The density of AgAuPd2 (C2/m) versus the pressure, and where it meets the target

Which pressure brings the density of AgAuPd2 (C2/m) to 14.1 g/cm³, give or take 0.1 g/cm³? The calculations below, done with EAM in LAMMPS 22 Jul 2025, settle it. The available runs are at 0, 5, 10 and 15 GPa, and computing at any other setting was not possible.

The first run, at 0 GPa, gives 13.7 g/cm³. So far the result is too low, and pressure raises the density. That points to 5 GPa, and running it gave 14.1 g/cm³. With that, the target is met within tolerance and no further runs are needed.